Crystals that contain oxygen screened for a target mean nearest-neighbour distance

The task is to find, among 9 crystals that contain oxygen, one whose mean nearest-neighbour distance equals 1.7131 Å within 0.0200 Å. Calculations with r2SCAN in the unnamed plane-wave code are done one candidate at a time. The table gives the mean atomic mass of each candidate. These values are known in advance.

```
candidate           mean atomic mass (u)
Rb2CuAuO2 (C2/m)                      77
BaBe3O4 (P-62c)                       29
SrZnO2 (Pnma)                         46
Sr3Ru2O7 (I4/mmm)                     48
LaLu2YO6 (P4/mmm)                     67
Mg4ZnNi3O8 (P-6m2)                    29
HfSiN2O (Cc)                          50
Sr2CdWO6 (Pmmn)                       57
W2CO (Cc)                             99
```

The choice is guided by a trend. For crystals that contain oxygen, those with a higher mean atomic mass mostly show a larger mean nearest-neighbour distance.

The first candidate is SrZnO2. Its mean nearest-neighbour distance comes out as 2.1104 Å. This is too high. The next candidate should have a lower mean atomic mass. We take BaBe3O4, with a mean atomic mass of 29 u. It gives 1.7292 Å. This crystal meets the requirement, and the search ends.